# Which thickness of a film with (10-10) faces gives the wanted minimum direct gap for GaAs (wurtzite)

I looked for the thickness of a film with (10-10) faces at which GaAs (wurtzite) has a minimum direct gap of 0.841 eV, within 0.050 eV. The runs used PBE in VASP 6.6.1. Before these runs, the structures were relaxed with a different method, PBEsol. We can only run it at 3.5, 6.9, 10.4 and 13.9 Å.

I began with a run at 10.4 Å. It came out at 0.982 eV. The value was too high. With one point I didn't know the direction, so I tried 13.9 Å. That gave 0.826 eV. This lies within the tolerance of the target. The search took two runs.